Calculations with PBEsol in VASP 6.6.1 were made, one candidate at a time, to find which of 13 crystals that contain oxygen had a density of 8.303 g/cm³ within 0.100 g/cm³. The candidates, with their mean atomic mass as already known:

| candidate | mean atomic mass (u) |
|---|---|
| ScAuO2 (P6_3/mmc) | 68.48 |
| Gd2O3 (P6/mmm) | 72.50 |
| CaPbO3 (R-3) | 59.05 |
| Cu2PbO3 (Cmmm) | 63.71 |
| Zn3Cd2O5 (R3m) | 50.10 |
| KSbO2 (C2/c) | 48.21 |
| Sr2TiSnO6 (P4/mbm) | 43.78 |
| Lu2Zr2O7 (Fd-3m) | 58.58 |
| SrHg2CO (P3m1) | 103.36 |
| SrNbNO2 (P4mm) | 45.31 |
| SrSnO2 (P2_1/m) | 59.58 |
| MgZrCdGeO6 (R3) | 39.66 |
| HfWGe2O8 (Cmm2) | 52.97 |

Previous results for crystals that contain oxygen indicated that the density mostly rose with the mean atomic mass, those with a higher mean atomic mass having a higher density. The search followed this.

The search began with Zn3Cd2O5, which gave 6.177 g/cm³. This was too low, so a crystal with a higher mean atomic mass came next: ScAuO2, whose mean atomic mass was 68.48 u. It gave 8.364 g/cm³. This one fell within the tolerance and was taken as the result of the search for 8.303 g/cm³.